Among 10 crystals of space group F-43m that contain tin, we look for one with a Fermi velocity of 8.67 ×10⁵ m/s, to within 0.10 ×10⁵ m/s. Each candidate is calculated in turn, with PBE in VASP 6.6.1. The mean atomic mass is already known for every candidate, as listed below.

<table>
<tr><th>candidate</th><th>mean atomic mass (u)</th></tr>
<tr><td>CuAgPtSn</td><td>121.3</td></tr>
<tr><td>CuAuPtSn</td><td>143.6</td></tr>
<tr><td>InCuPtSn</td><td>123.0</td></tr>
<tr><td>Ni2AgSn</td><td>86.0</td></tr>
<tr><td>NiCuPdSn</td><td>86.8</td></tr>
<tr><td>CuPdPtSn</td><td>120.9</td></tr>
<tr><td>Ni2AuSn</td><td>108.3</td></tr>
<tr><td>MnCoNiSn</td><td>72.8</td></tr>
<tr><td>CuAgAuSn</td><td>121.8</td></tr>
<tr><td>Ni2CuSn</td><td>74.9</td></tr>
</table>

Earlier results for crystals of space group F-43m that contain tin show that those with a higher mean atomic mass mostly have a higher Fermi velocity. We use this to guide the choice.

Our first calculation, for InCuPtSn, gives 7.55 ×10⁵ m/s. Below the target, so we choose CuAuPtSn, whose mean atomic mass of 143.6 u is higher, and obtain 8.66 ×10⁵ m/s. That matches 8.67 ×10⁵ m/s within the tolerance, so this crystal is our answer.